## Ionisation energy among films that contain tin

Goal: find, among 9 films that contain tin, a crystal whose ionisation energy is within 0.100 eV of 4.768 eV. The ionisation energy of each candidate is calculated separately with PBE+D3(BJ) in GPAW. The structures had been relaxed with PBE before these calculations. The candidates and their band gaps, as obtained in earlier calculations, are as follows.

\begin{tabular}{lrrr}
\hline
candidate & crystal structure & film & band gap (eV) \\
\hline
Ge3Sn(11-20) & R3m & 8.5 Å, H-capped & 0.73 \\
SnSe2(110) & I-42d & 22.3 Å & 1.07 \\
Mg2Sn2BiAs3(11-20) & – & 9 Å, Bi at the surface & 0.35 \\
CdSnTe3(11-20) & R3m & 8.8 Å & 0.75 \\
MgSnAs2(11-20) & – & 9 Å, As at the surface & 0.56 \\
SnO2(101) & rutile & 10.8 Å & 0.49 \\
SnSiO4(010) & Cmmm & 13.0 Å & 1.29 \\
GeSnO4(010) & P2\_12\_12 & 10.2 Å & 1.20 \\
CdSnP2(11-20) & R3m & 4.2 Å & 1.38 \\
\hline
\end{tabular}

Within films that contain tin, earlier results link a larger band gap to a higher ionisation energy in most cases. Candidates are chosen with this in mind.

The first candidate is SnO2(101), with an ionisation energy of 7.048 eV. That is too high, so a crystal with a smaller band gap comes next: Mg2Sn2BiAs3(11-20), with a band gap of 0.35 eV. It gives 4.700 eV. This crystal fits the requirement within the tolerance, which completes the search after two runs.